# Finding a crystal with a chosen change in volume per atom among point defects in crystals that contain mercury

Among 12 point defects in crystals that contain mercury, we are looking for one whose change in volume per atom is 1.12 %, to within 0.10 %. Each candidate is calculated in turn with PBEsol in the unnamed plane-wave code.

Earlier calculations provide the distance to the site's neighbours of every candidate, as listed here.

```
candidate	crystal structure	defect	mean distance to neighbours (Å)
GaCuHg2Se4	I-4	Zn-doped, cell of 40 atoms	2.438
Cd3Hg3Te4Se2	Cm	Ag-doped, cell of 24 atoms	2.704
GaCuHg2Te4	I-4	Zn-doped, cell of 40 atoms	2.637
Ag2HgSnTe2Se2	Fmm2	Ga-doped, cell of 32 atoms	2.537
Mg2Zn2Hg3Te7	Cm	Ga-doped, cell of 28 atoms	2.734
ZnCdHg4Se6	Cm	16.7% P	2.421
CaHgSO	P6_3mc	12.5% F, +1.6% biaxial strain in the (0001) plane	2.558
MgHg3Te4	I-42m	Ga-doped, cell of 32 atoms	2.694
CdHgSeS	Pmm2	P-doped, cell of 32 atoms	2.464
Ag2HgGeTe3S	Cm	Cl-doped, cell of 32 atoms	2.611
ZnHgSeS	Pmm2	P-doped, cell of 32 atoms	2.370
HgS	zinc blende	3.7% Cl	2.870
```

We can use what earlier results tell us about point defects in crystals that contain mercury. In these, the ones with a larger distance to the site's neighbours mostly also have a larger change in volume per atom, and this steers the search. The first candidate is ZnCdHg4Se6 with 16.7% P, and its change in volume per atom comes out at -3.00 %. The result is below the target. We therefore move to a larger distance to the site's neighbours and try HgS with 3.7% Cl (2.870 Å), which gives 1.09 %. With that, this crystal meets the target of 1.12 %, and no further candidates need checking.